**Locating a wanted elastic constant C12 among crystals of space group R3**

The task is to find which of 15 crystals of space group R3 has an elastic constant C12 of 33.9 GPa, to within 5.0 GPa. Calculations with SevenNet-0+D3(BJ) in SevenNet give the elastic constant C12 of one candidate at a time.

Previous calculations fix the mean nearest-neighbour distance of every candidate. The table below gathers these results.

| candidate | mean nearest-neighbour distance (Å) |
|---|---|
| Cd2SiGeO6 | 1.90 |
| KLiBi2O6 | 2.17 |
| VCr2AlO6 | 1.94 |
| Zn2HgO3 | 2.03 |
| In6BSb7 | 2.62 |
| LaYAlGaO6 | 2.00 |
| Sc2I3Br3 | 2.73 |
| ScGa2BiO6 | 2.01 |
| KLiNb2O6 | 2.00 |
| LaY2ScO6 | 2.20 |
| Mg2ZrSiO6 | 1.89 |
| NaLiTa2O6 | 1.99 |
| Lu2AlGaO6 | 2.00 |
| LiTa2AuO6 | 2.01 |
| Sc2Br3F3 | 2.28 |

Earlier results indicate that, within crystals of space group R3, the elastic constant C12 is mostly lower where the mean nearest-neighbour distance is larger. This trend guides the selection. First in line is ScGa2BiO6, with a calculated elastic constant C12 of 138.8 GPa. Since the value is too high, the search moves to In6BSb7, whose mean nearest-neighbour distance is larger at 2.62 Å. Its result is 34.6 GPa. This meets the target of 33.9 GPa, so this crystal is the one sought.